The workflow varies the share of As replaced by Sb for Ga4In2As5P (Pm). It stops when the calculated lattice parameter a is within 0.0200 Å of 7.5174 Å. All runs use SevenNet-l3i5 in SevenNet. Calculations are restricted to the settings 0, 20, 60, 80 and 100 %.

Run one uses 20 %. It yields 7.2732 Å.

Since the value is too low, the setting has to change. Which way to change it is unknown after one run. The run at 60 % gives 7.4683 Å.

More change in the same direction is needed. The next run uses 80 %. It yields 7.5590 Å.

The target of 7.5174 Å lies between the results for 60 % and 80 %. These two settings are neighbours in the available range. Neither result is within the tolerance. The closest is 80 %, with 7.5590 Å. A straight line between the two results reaches the target at about 71 %.